A step-by-step screen of crystals of space group P3m1 for a wanted volume per atom

Suppose we need a crystal with a volume per atom of 11.0 Å³, within 0.6 Å³, and we have 11 crystals of space group P3m1 to choose from. The volume per atom is calculated with r2SCAN+rVV10 in the unnamed plane-wave code, one candidate at a time. For each candidate the mean atomic mass is known in advance, as the following table shows.

| candidate | mean atomic mass (u) |
|---|---|
| HfPtTe2Se2 | 131.12 |
| Si6GeC5 | 25.10 |
| In3NiPd | 101.91 |
| Si4Ge5Pb2C | 75.16 |
| Pt2TeSe2S | 117.96 |
| CdPbI4 | 137.87 |
| BeCdTeSe | 82.00 |
| AlIn2P3 | 58.26 |
| V3RuCN3 | 38.49 |
| W2MoO6 | 62.18 |
| Si3SnPbC3 | 55.77 |

Earlier work on crystals of space group P3m1 shows a trend that helps here, since a higher mean atomic mass tends to come with a larger volume per atom. Following this trend, we can pick the next candidate more sensibly.

A first calculation for In3NiPd gives 18.6 Å³. Since the result is too high, the next candidate should have a lower mean atomic mass. W2MoO6, at 62.18 u, gives 11.2 Å³. That is close enough to 11.0 Å³, which makes this crystal the one we wanted. We needed two runs to find it.